Target: a bulk modulus of 103 GPa, within 7 GPa, among 11 crystals of space group I4_1/amd that contain silicon. Candidates are calculated sequentially with MACE-MPA-0 in MACE. Earlier calculations give the following values of volume per atom for the candidates.

```
candidate  volume per atom (Å³)
CoPdSi4                   14.42
HfSiS4                    21.15
VWSi4                     13.16
NbWSi4                    13.89
HfSiO4                    11.00
CoPtSi4                   14.57
WMoSi4                    13.54
ThSiO4                    13.78
SrSi2                     22.69
SiO2                       8.94
Si                        15.18
```

Among crystals of space group I4_1/amd that contain silicon, a larger volume per atom has mostly gone with a lower bulk modulus in earlier results. The search uses this to decide which candidate to try. First, HfSiS4 is calculated, giving 80 GPa. Since the value is too low, Si is tried next because of its smaller volume per atom of 15.18 Å³. Its result is 100 GPa. That matches the target within the tolerance, and the search stops.